### Finding the biaxial strain in the (001) plane at which TiCo3Ir3Mo (P-4m2) has the desired density

Runs with PET-MAD-S 1.6 in UPET 0.3.1 were used to locate the biaxial strain in the (001) plane at which the density of TiCo3Ir3Mo (P-4m2) equals 14.55 g/cm³ to within 0.02 g/cm³. Only -1, 0, +1 and +2 % are available as settings for the runs.

The first run, at +2 %, gives 14.08 g/cm³. So far the value is too low. The next setting follows from the fact that stretching a crystal usually lowers its density, which points to 0 %. Its result is 14.39 g/cm³.

Linearly, the last two runs point to about −1.0 %. The nearest setting is −1 %, and the calculation there gives 14.56 g/cm³. That is within the tolerance, so the search stops here.